The question was which of 15 crystals of four elements would give a density of 4.231 g/cm³, with a tolerance of 0.200 g/cm³. Candidates were calculated one after the other with PBE in VASP 6.6.1.

The known mean atomic mass of each candidate is given below.

| candidate | structure | mean atomic mass (u) |
|---|---|---|
| MgZnGe2O6 | C2/c | 33.09 |
| Si4Ge3Sn2Pb | Pm | 77.48 |
| Cu2HgSnS4 | I-42m | 71.83 |
| Cd2Sn2Te3Se | P4/mmm | 115.50 |
| NaLiGe4O6 | P-3m1 | 34.70 |
| Y2MnFeO6 | P4/mmm | 38.46 |
| AlGa2As2P | Imm2 | 57.87 |
| YScPdO4 | I4mm | 43.47 |
| Zn3Ge3P4F4 | Imm2 | 43.85 |
| CdSbS2Cl | Pnma | 66.75 |
| Ti2TaAlRu4 | P4/mmm | 88.49 |
| Al4GaBN6 | Cm | 22.71 |
| SrGeCO | P3m1 | 47.06 |
| CeCuAgGe2 | I-4m2 | 91.36 |
| Fe3Pt3Sb2As | P-6 | 119.02 |

The choice of the next candidate followed earlier results for crystals of four elements, in which a higher mean atomic mass was mostly accompanied by a higher density.

The calculation for the first candidate, Cd2Sn2Te3Se, gave 6.511 g/cm³. That was too high, so a crystal with a lower mean atomic mass came next: CeCuAgGe2, whose mean atomic mass was 91.36 u. It gave 7.864 g/cm³. With CeCuAgGe2, the result moved away from the target although the rule of thumb suggested otherwise, so the mean atomic mass was not the only factor at work. The search continued. With the result too high, we chose SrGeCO, whose mean atomic mass of 47.06 u was lower. Its calculation gave 3.956 g/cm³. Because the last result was too low, AlGa2As2P, with a higher mean atomic mass of 57.87 u, was calculated next and gave 4.236 g/cm³. This was the crystal in question, found after four runs.